Target: an in-plane stress of −1.8 GPa for LaCeCd3Pb3 (P-4m2), within 0.2 GPa. Variable: biaxial strain in the (100) plane. Method: r2SCAN in VASP. Runs are available only at -2.4, -1.2, +1.2 and +2.4 %.

The first run, at +1.2 %, gives 0.9 GPa.

The result so far is too high, and more stretching needs more tensile stress. This points to −2.4 %, which gives −2.3 GPa.

The target lies between the results at −2.4 % and +1.2 %. Next run at −1.2 %, between the two: −1.1 GPa.

Settings −2.4 % and −1.2 % are neighbours, and the target −1.8 GPa falls between their results. Both lie outside the tolerance, so no setting is accepted. −2.4 % comes closest, with −2.3 GPa. By linear interpolation the target corresponds to roughly −1.9 %.